### Finding the share of La replaced by Y at which LaIO (P4/nmm) reaches a given Young's modulus

Using MACE-MPA-0+D3(BJ) in MACE, we search for the share of La replaced by Y at which the Young's modulus of LaIO (P4/nmm) lies within 1.0 GPa of 63.0 GPa. Only the settings 0, 25, 50, 75 and 100 % are open to calculation, so the search proceeds over this list alone.

At 75 %, the starting point, the result is 55.5 GPa. The result falls short of the target. To learn which way to go, we add a run at 100 %, which yields 47.2 GPa. From a linear estimate through the last two runs, the target should lie near 52 %. The closest setting on offer is 50 %, which gives 59.4 GPa. The straight line through the two latest runs meets the target at about 35 %. Taking the nearest available setting, 25 %, we find 63.7 GPa. The result is within the tolerance of the target, so we stop here, having made four runs.